We look for the pressure at which AlP (wurtzite) has a lattice parameter c of 6.2930 Å. A deviation of up to 0.0040 Å is accepted. Each run is a PBEsol calculation with VASP. Runs are only possible at 0, 1, 2, 3 and 4 GPa.

The first run, at 0 GPa, gives 6.3388 Å. The search stands at a value that is too high. It is known that pressure usually shortens the lattice parameters. Following that, the next setting is 2 GPa. It gives 6.2936 Å. That is within the tolerance of the target. The search ends here.